Target ionisation energy: a search over films with (100) faces

The aim is to find, among 14 films with (100) faces, one with an ionisation energy of 5.1 eV (tolerance 0.1 eV). Each candidate is calculated in turn with HSE06@PBE in GPAW. The geometries come from an earlier PBEsol relaxation. The band gap of each candidate is known from earlier calculations and listed below.

| candidate | crystal structure | film | band gap (eV) |
|---|---|---|---|
| SnSiO4(100) | Pmn2_1 | 7.4 Å | 2.239 |
| Al3InO6(100) | – | 12 Å, In at the surface | 4.765 |
| MgCd2Se3(100) | I-4m2 | 6.4 Å | 2.599 |
| GeSnO4(100) | P-42_1m | 9.2 Å | 3.299 |
| Zn2CdTe3(100) | I-4m2 | 4.4 Å | 2.861 |
| K2HgO2(100) | I4/mmm | 5.8 Å | 1.911 |
| AlIn2SbP2(100) | Imm2 | 4.2 Å | 2.045 |
| SrHfO3(100) | I4/mcm | 5.7 Å | 5.089 |
| Te8Se(100) | C2 | 7.4 Å | 1.213 |
| LiZnPS4(100) | I-4 | 8.6 Å | 3.851 |
| AlGa2InO6(100) | – | 13 Å, Al at the surface | 3.669 |
| ZnPbPF(100) | P4/nmm | 7.9 Å | 1.796 |
| Sr2ZrHfO6(100) | I4/m | 5.7 Å | 5.094 |
| Na2AgH3S3(100) | – | 11 Å, Ag at the surface | 2.914 |

The choice is guided by earlier results for films with (100) faces: where the band gap is larger, the ionisation energy is mostly higher.

For Zn2CdTe3(100), the first candidate, the result is 5.7 eV.

Too high. Next is SnSiO4(100), with the smaller band gap of 2.239 eV, giving 7.9 eV.

The result for SnSiO4(100) moved away from the target, against the rule of thumb, so the band gap is not all that counts. The search continues. Since the value is too high, we pick Te8Se(100) with its smaller band gap (1.213 eV) and obtain 5.1 eV.

The target, 5.1 eV, is met within tolerance, so the search ends with this crystal after three runs.